Finding the biaxial strain in the (001) plane that gives Mn2Cd4Te3Se3 (Pm) a chosen mean nearest-neighbour distance

The question here is at which biaxial strain in the (001) plane the mean nearest-neighbour distance of Mn2Cd4Te3Se3 (Pm) comes to 2.637 Å, to within 0.002 Å. Calculations with PBE in GPAW 26.7.0 are used to find it. We are restricted here to a fixed set of settings, namely -3.6, -2.4, -1.2 and 0 %.

A first run at 0 % gives a value of 2.671 Å. We know that stretching a crystal usually moves its atoms apart. With the current value too high, this points to −1.2 % as the next setting, and the run there gives 2.659 Å.

If we draw a straight line through the last two results, it meets the target near −3.4 %. We therefore run at −3.6 %, the closest available setting, and obtain 2.637 Å. Since this falls within the tolerance, the search ends after three runs.

The following table gathers every run discussed so far, listed in the order in which they were performed.

| strain (%) | mean nearest-neighbour distance (Å) |
|---|---|
| 0 | 2.671 |
| −1.2 | 2.659 |
| −3.6 | 2.637 |